Calculations with PET-OMat-S in UPET 0.3.1, one candidate at a time, should find which of 13 crystals that contain magnesium has a maximum zone-centre phonon frequency without LO shift of 311.96 cm⁻¹ within 20.00 cm⁻¹. The following table collects the bulk modulus of the candidates, as earlier calculations give it.

```
candidate	structure	bulk modulus (GPa)
YMgGaSnN4	Pm	118
MgCdWGeO6	R3	103
MgCu2SnTe4	I-4	42
Mg3Cu3Bi4	P-43m	43
MgSiAs2	P3m1	49
Mg2BeCd2HgS6	Pm	57
LaMg2Pd9	R-3m	118
Mg2Cd4Te3S3	P3m1	42
MgSiO3	R-3	188
MgCdHgSe3	P3m1	44
MgCuP	P6_3/mmc	88
LuMgZn3In3	P-4m2	49
Mg2Mn6CN	P4/mmm	97
```

Earlier results for crystals that contain magnesium show that those with a higher bulk modulus mostly have a higher maximum zone-centre phonon frequency without LO shift, and this guides the choice of the next candidate.

The first candidate, YMgGaSnN4, gives 618.80 cm⁻¹.

Too high, so we pick a crystal with a lower bulk modulus, namely Mg2BeCd2HgS6 at 57 GPa. It yields 518.78 cm⁻¹.

The result lies above the target. We therefore turn to Mg2Cd4Te3S3, whose bulk modulus of 42 GPa is lower, and obtain 292.69 cm⁻¹.

With this result, the search has found the crystal it needs.